The band gap of crystals that contain potassium and the choice of one crystal to match a target

Using r2SCAN in VASP, we calculated the band gap of one candidate at a time, looking among 13 crystals that contain potassium for a value of 2.08 eV within 0.20 eV. We took the crystal structures as previously relaxed with PBEsol. Before any runs were made, the mean atomic mass of every candidate was available, and the table listed it.

```json
[
  {"candidate": "KMgF3", "structure": "cubic perovskite", "mean atomic mass (u)": 24.08},
  {"candidate": "KCaZrNbO6", "structure": "F-43m", "mean atomic mass (u)": 35.93},
  {"candidate": "KCrSb2S7", "structure": "C2", "mean atomic mass (u)": 50.82},
  {"candidate": "K4PCl", "structure": "P-6m2", "mean atomic mass (u)": 37.14},
  {"candidate": "K2PdCl4", "structure": "I4/mmm", "mean atomic mass (u)": 46.63},
  {"candidate": "K2PdBr4", "structure": "I4/mmm", "mean atomic mass (u)": 72.03},
  {"candidate": "K2Li8NbSbO10", "structure": "P1", "mean atomic mass (u)": 23.11},
  {"candidate": "K3Cu3As2", "structure": "R-3m", "mean atomic mass (u)": 57.22},
  {"candidate": "KCdAs", "structure": "P4/nmm", "mean atomic mass (u)": 75.48},
  {"candidate": "K2S2ClO4F", "structure": "Pm", "mean atomic mass (u)": 26.08},
  {"candidate": "K2Hg2SbP", "structure": "P-6m2", "mean atomic mass (u)": 105.35},
  {"candidate": "KYTi2O6", "structure": "P4/mmm", "mean atomic mass (u)": 31.97},
  {"candidate": "KGdS2", "structure": "R-3m", "mean atomic mass (u)": 65.12}
]
```

For crystals that contain potassium, earlier results indicated that a higher mean atomic mass mostly went with a smaller band gap. We used this to choose among the candidates. For the first candidate, KMgF3, the calculation gave 8.26 eV. Being too high, the result led to the choice of K2Hg2SbP, a crystal with a higher mean atomic mass of 105.35 u, which yielded 0.00 eV. A straight line through the last two results put the target at a mean atomic mass of about 84.88 u. Of the remaining candidates, KCdAs came nearest, at 75.48 u, and gave 0.68 eV. Since the value was below the target, the search moved to a lower mean atomic mass with K3Cu3As2, at 57.22 u, which gave 1.40 eV. According to a straight line through the two latest points, the target corresponded to a mean atomic mass near 39.97 u. We chose K4PCl, whose mean atomic mass of 37.14 u came closest, and obtained 0.72 eV. Against expectation, K4PCl took the result further from the target. This showed that more than mean atomic mass was involved, and the search continued. Since the value was below the target, the search moved to a lower mean atomic mass with K2S2ClO4F, at 26.08 u, which gave 2.04 eV. The value was close enough to 2.08 eV, and the search stopped with this crystal.